Goal: a maximum zone-centre phonon frequency without LO shift of 1208.73 cm⁻¹ for SrB6 (Pm-3m), within 1.00 cm⁻¹, by varying the strain along [110] under uniaxial stress. All runs use r2SCAN in VASP. Runs are possible only at -2.25, -1.5, -0.75 and 0 %.

A first run at -1.5 % yields 1222.36 cm⁻¹. The value is too high. With only one run the direction is unknown, so the next run probes 0 % and gives 1208.12 cm⁻¹. The run at 0 % gives 1208.12 cm⁻¹, which meets the target of 1208.73 cm⁻¹. The search took two runs. By interpolation, the setting for exactly 1208.73 cm⁻¹ is about -0.064 %.